Target: a lattice parameter a of 5.263 Å for CoSi2 (fluorite), within 0.005 Å, set by pressure. Runs use r2SCAN in the unnamed code. The choice of setting is restricted to 0, 3, 6 and 12 GPa.

A first run at 0 GPa yields 5.315 Å. So far the value is too high, and pressure usually shortens the lattice parameters. This points to 6 GPa, which gives 5.265 Å. This meets the target within the tolerance, and no further runs are needed.